The aim is to find which of 11 crystals of space group Cm that contain phosphorus has a density of 4.5 g/cm³ within 0.1 g/cm³. Calculations with PBE in the unnamed plane-wave code treat the candidates one after the other. The table below lists the mean atomic mass, which we know in advance for all candidates.

\begin{tabular}{lr}
\hline
candidate & mean atomic mass (u) \\
\hline
AlIn3Sb2P2 & 85 \\
Al2GaInAsP3 & 51 \\
AlBP2 & 25 \\
Al2In6PN7 & 54 \\
In4SbAs2P & 95 \\
AlGaIn2P4 & 56 \\
Ga2AsP & 61 \\
Al5InAs5P & 55 \\
Ga4SbAs2P & 73 \\
Al4SbAs2P & 51 \\
Cd2Sn2AsP3 & 79 \\
\hline
\end{tabular}

For crystals of space group Cm that contain phosphorus, a higher mean atomic mass mostly goes with a higher density in earlier results. We use this trend to choose the next candidate. We start with In4SbAs2P and obtain a density of 5.2 g/cm³. A lower mean atomic mass should lower the result, so we calculate Cd2Sn2AsP3, with 79 u, and find 4.8 g/cm³. The result lies above the target, which points to Ga4SbAs2P with its lower mean atomic mass of 73 u. It yields 4.9 g/cm³. Ga4SbAs2P departs from the expected trend and moves the value away from the target. Other factors than the mean atomic mass play a role, and the search continues. To bring the value down, we move to Ga2AsP, which has a lower mean atomic mass (61 u). Its result is 4.6 g/cm³. This makes it the crystal sought, and the search stops here.